Calculations with PW91, run in GPAW, were set up to find the pressure at which the volume per atom of Mg (hcp) reached 21.997 Å³, give or take 0.100 Å³. Only a fixed set of settings was available for the simulations: 0, 1.5, 3 and 6 GPa.

Starting at 0 GPa, the calculation returned 22.919 Å³.

With the current value too high, the search drew on a basic fact: pressure lowers the volume per atom. Following it, the next run was made at 1.5 GPa and gave 22.044 Å³. This matched 21.997 Å³ closely enough, and the search was complete.